### Matching a set maximum gap near the Fermi level within point defects in crystals that contain tin

Which of these 13 point defects in crystals that contain tin has a maximum gap near the Fermi level of 2.194 eV, within 0.100 eV? We find out by calculating one candidate after another with r2SCAN+rVV10 in the unnamed plane-wave code. The table lists the distance to the site's neighbours of every candidate, taken from earlier calculations.

| candidate | crystal structure | defect | mean distance to neighbours (Å) |
|---|---|---|---|
| CdCuAgSnSe4 | I-4 | Cl-doped, cell of 40 atoms | 2.7060 |
| Zr2AuIrSn2 | R3m | Fe-doped, cell of 24 atoms | 2.6777 |
| Sr4SnO6 | R-3c | Ge-doped, cell of 44 atoms | 1.9633 |
| Ge3SnSe3S | Pm | Bi-doped, cell of 32 atoms | 2.7799 |
| TiSnSe2S2 | P3m1 | Sb-doped, cell of 24 atoms | 2.6412 |
| BaZr2SnO6 | Pmm2 | Au-doped, cell of 40 atoms | 2.3372 |
| Si2Ge3Sn | Cm | P-doped, cell of 36 atoms | 2.3760 |
| ZnSnO3 | R-3 | Ta-doped, cell of 40 atoms | 2.0066 |
| Cu2ZnSnSe4 | I-42m | Mg-doped, cell of 32 atoms | 2.5509 |
| Sn2AsPCl2 | Pm | 25% S | 2.5603 |
| Sn3F8 | P2_1/c | In-doped, cell of 44 atoms | 2.0863 |
| GeSnO4 | Cmmm | Sb-doped, cell of 24 atoms | 2.0245 |
| SnSe2 | CdI2 type | Cd-doped, cell of 27 atoms | 2.7710 |

Earlier results on point defects in crystals that contain tin link the two properties. Where the distance to the site's neighbours is larger, the maximum gap near the Fermi level is mostly smaller, and this guides which candidate to try.

The first run, for In-doped Sn3F8, gives 3.646 eV.

Too high. So next a crystal with a larger distance to the site's neighbours: P-doped Si2Ge3Sn, whose distance to the site's neighbours is 2.3760 Å. It gives 0.292 eV.

Since that is too low, we pick a crystal with a smaller distance to the site's neighbours, namely Au-doped BaZr2SnO6 at 2.3372 Å. It gives 2.157 eV.

That matches the target of 2.194 eV, so this crystal is the one, found after three runs.